## Strain along [100] under uniaxial stress and the volume per atom of Ti2InCN2 (Cm)

This part of the data set records a search for the strain along [100] under uniaxial stress that brings the volume per atom of Ti2InCN2 (Cm) to 11.07 Å³, to within 0.01 Å³, using calculations with PET-OMat-S in UPET 0.3.1. Calculations in this data set can be run only at -1, 0, +1 and +2 %, and no intermediate settings are available.

The initial run is made at 0 % and gives 11.03 Å³.

The value so far was too low, and since stretching a crystal usually gives it more volume, the search moved to +2 %, which gave 11.11 Å³.

From a straight line through the previous two points, the target should lie at about +1.0 %. The run at +1 %, the closest setting available, returns 11.07 Å³.

That result lies close enough to the target of 11.07 Å³, and no further runs were needed.